### Finding a crystal with a chosen mean nearest-neighbour distance among crystals that contain tantalum

We search 10 crystals that contain tantalum for a mean nearest-neighbour distance of 2.1216 Å, within 0.0200 Å, calculating one candidate at a time with PBEsol in VASP.

For each candidate, the mean atomic mass is already known. Here it is:

```
candidate    structure  mean atomic mass (u)
TiTaNbN3          Imm2                  60.6
TaW7N8            Fmm2                  98.7
NaTaGeO5          C2/c                  44.6
TaNbSi2           R-3m                  82.5
Ta3Al2Si2C3        R3m                  68.9
Ta2Se           P4/nmm                 147.0
Ta5Pt3Si8           Pm                 107.2
Ta3Mo3N4          P4mm                  88.7
TaNb3            Pm-3n                 114.9
TaCo4Ir2W         Amm2                 123.1
```

For crystals that contain tantalum, earlier results tell us something useful: when the mean atomic mass is higher, the mean nearest-neighbour distance is mostly larger too. So we let the mean atomic mass steer the search. Our first calculation, for Ta5Pt3Si8, gives a mean nearest-neighbour distance of 2.4750 Å. Since we're above the target, we try Ta3Al2Si2C3, with its lower mean atomic mass of 68.9 u. It gives 2.2337 Å. If we draw a straight line through the last two points, the target sits near a mean atomic mass of 51.1 u. The closest remaining candidate is NaTaGeO5, at 44.6 u, and it gives 1.8753 Å. The linear estimate from our last two results points to a mean atomic mass of about 61.3 u. We take TiTaNbN3, nearest at 60.6 u, and get 2.1333 Å. This crystal fits 2.1216 Å, and the search ends here after four runs.